The aim is to find the biaxial strain in the (001) plane that brings the mean nearest-neighbour distance of LaAlO3 (Imma) to 2.038 Å, to within 0.001 Å. Each run is a calculation with r2SCAN in VASP. Calculations are available only at 0, +1.2, +2.4 and +3.6 %.

The calculation at 0 %, the first in the series, gives 2.020 Å.

The value found up to this point is too low. Stretching a crystal usually moves its atoms apart, so the search moves to +1.2 %, where the result is 2.026 Å.

A straight line through the last two runs reaches the target at about +3.6 %. The nearest available setting is +3.6 %, which gives 2.038 Å.

This meets the target of 2.038 Å within the tolerance, which ends the search.